Among 11 films with (100) faces, one with an ionisation energy of 4.54 eV within 0.10 eV is sought. Candidates are calculated one after another using PBE+D3(BJ) in VASP. A relaxation with PBEsol preceded these calculations and supplied the crystal structures. Each candidate's band gap has been determined in earlier calculations. The values are as follows.

```
candidate        crystal structure                     film  band gap (eV)
Al2BSbAs2(100)                Imm2                    3.9 Å            1.6
BeO(100)                  P4_2/mnm                   11.5 Å            5.8
Rb2S3(100)                  Cmc2_1                   14.7 Å            1.4
MgZnGe3O8(100)                   –  10 Å, Zn at the surface            3.1
BaIF(100)                   P4/nmm                    6.9 Å            3.2
NaZnP(100)                  P4/nmm                    8.0 Å            0.7
Be2Cd3TeS4(100)              I-4m2                    7.7 Å            0.7
In2PN(100)                       –    8 Å, P at the surface            0.9
AlIn2As3(100)                 Imm2                    6.3 Å            0.4
ZnCd2SeS2(100)                Imm2                    4.1 Å            2.2
GeO2(100)                   rutile                   13.3 Å            2.0
```

Among films with (100) faces, a larger band gap has in earlier results mostly gone together with a higher ionisation energy, and the selection follows this relation.

1. ZnCd2SeS2(100) is taken first and gives 5.84 eV.
2. This is too high, so a crystal with a smaller band gap is taken next: NaZnP(100), whose band gap is 0.7 eV. It gives 3.60 eV.
3. Following a straight line through the two most recent results leads to a band gap near 1.3 eV. The next candidate is therefore Rb2S3(100), at 1.4 eV, giving 4.52 eV.

With its result inside the tolerance, this crystal is the one sought, and no further candidates are examined.